**Which pressure puts the density of SrCaRu2O6 (P4/mmm) where I want it**

Goal: a density of 5.700 g/cm³ for SrCaRu2O6 (P4/mmm), within 0.020 g/cm³, by tuning the pressure. Calculations: MACE-MPA-0 in MACE 0.3.16. The settings open to me are 0, 4, 8 and 12 GPa, and nothing else.

I started at 12 GPa and got 6.061 g/cm³. The current value is too high, and pressure raises the density. That points me to 4 GPa, which came out at 5.832 g/cm³. The last two runs, joined by a straight line, point to about -0.6 GPa. The closest I can take is 0 GPa, which gives 5.704 g/cm³. That matches 5.700 g/cm³ within tolerance. Done.